This search looks for the strain along [001] under uniaxial stress at which RuGe (C2/m) has a transverse strain of −0.5 %, within 0.1 %. Each run uses PET-OMAD-S in UPET. Runs are available only at -2, -1, +1 and +2 %.

The search starts at +2 %. The result is −0.9 %. So far the result is too low. Because a crystal that is stretched in one direction usually shrinks across it, the search moved to −1 %. That run gave 0.5 %. From a straight line through the last two runs, the target lies at about +1.1 %. At +1 %, the nearest setting, the result is −0.5 %. The search finished after three runs. The last result is within the tolerance.